This search uses mBEEF in VASP 6.6.1 to calculate the mean nearest-neighbour distance of 13 crystals of the CsCl type, one at a time, until one comes to 2.647 Å within 0.008 Å.

Already known for all candidates is the mean atomic mass, listed below.

<table>
<tr><th>candidate</th><th>mean atomic mass (u)</th></tr>
<tr><td>VRu</td><td>76</td></tr>
<tr><td>VRe</td><td>119</td></tr>
<tr><td>VMo</td><td>73</td></tr>
<tr><td>FeCo</td><td>57</td></tr>
<tr><td>CuPt</td><td>129</td></tr>
<tr><td>GaPt</td><td>132</td></tr>
<tr><td>AlRu</td><td>64</td></tr>
<tr><td>AlNi</td><td>43</td></tr>
<tr><td>VCr</td><td>51</td></tr>
<tr><td>AlPt</td><td>111</td></tr>
<tr><td>AgPt</td><td>151</td></tr>
<tr><td>CoNi</td><td>59</td></tr>
<tr><td>PtRu</td><td>148</td></tr>
</table>

Earlier results for crystals of the CsCl type show that those with a higher mean atomic mass mostly have a larger mean nearest-neighbour distance, which helps guide the choice.

First up is VCr, which gives 2.488 Å. Since the value falls short, we turn to VRe, with a higher mean atomic mass of 119 u. The result is 2.601 Å. By a straight line through the two latest points, the target corresponds to a mean atomic mass of about 147 u. We pick PtRu, at 148 u, and get 2.648 Å. That is a match, which ends the search after three runs.